The goal is a minimum direct gap of 1.744 eV, within 0.040 eV, among 8 crystals that contain sodium. The candidates are calculated one by one with PBE in GPAW 26.7.0. Structure relaxation was done separately with LDA before the calculations shown here.

The following table lists the mean atomic mass of all candidates, which is already available.

| candidate | structure | mean atomic mass (u) |
|---|---|---|
| Na3TaSb2O9 | P-3m1 | 42.5 |
| Ba6Na2BiSbO12 | R-3 | 63.3 |
| Na2TaNbO6 | P4/mmm | 41.6 |
| NaLaO2 | R-3m | 48.5 |
| NaTi2BiO6 | P4mm | 42.4 |
| Na2TaNbO6 | R3 | 41.6 |
| RbNa5S6 | Amm2 | 32.7 |
| KNa5S6 | Amm2 | 28.9 |

To pick candidates, we rely on what earlier results for crystals that contain sodium show: those with a higher mean atomic mass mostly also have a larger minimum direct gap.

1. A first calculation for Na2TaNbO6 (P4/mmm) gives a minimum direct gap of 2.126 eV.
2. The target lies below this value. The next crystal should have a lower mean atomic mass, and RbNa5S6, at 32.7 u, is chosen. Its result is 1.742 eV.

This is the crystal we were looking for, so the search ends here, after two runs.